Finding the biaxial strain in the (10-10) plane that gives TiO2 (P6_222) a target strain normal to the plane

We search for the biaxial strain in the (10-10) plane that brings the strain normal to the plane of TiO2 (P6_222) to -1.43 % within 0.30 %, using optB88-vdW in CP2K. Runs are available at -2, -1, +1 and +2 % and at no other setting.

A first calculation at -2 % gives 2.68 %.

The value so far is too high. Since a crystal that is stretched in a plane usually gets thinner across it, the search moves to +1 %, which gives -1.37 %.

The result lies within the tolerance, which ends the search after two runs.